The aim is to find, among 8 crystals of space group Amm2, one with a minimum optical phonon frequency of 73.37 cm⁻¹ (tolerance 2.00 cm⁻¹). Candidates are calculated one by one using PET-OMat-S in UPET.

The candidates and their bulk moduli, as obtained in earlier calculations, are as follows:

```
candidate    bulk modulus (GPa)
Mg6AuSb                    41.1
Co3Ni5B4                  257.0
CuAg3Pd2Sn2               101.1
LaZrGa2Pb2                 53.0
La2Ni5Cu5                 115.6
La2Ga4NiPd                 79.6
MnFeNi9Pd                 182.4
Si2Ge3Sn2C                 63.2
```

Earlier work on crystals of space group Amm2 suggests that their bulk moduli and minimum optical phonon frequencies mostly rise together, a higher bulk modulus going with a higher minimum optical phonon frequency. That guided the selection here.

The first candidate is Co3Ni5B4, with a minimum optical phonon frequency of 135.57 cm⁻¹.

With the result too high, the next choice is La2Ni5Cu5, which has a lower bulk modulus (115.6 GPa). The calculation gives 74.29 cm⁻¹.

The search ends with this crystal, whose result is within the tolerance.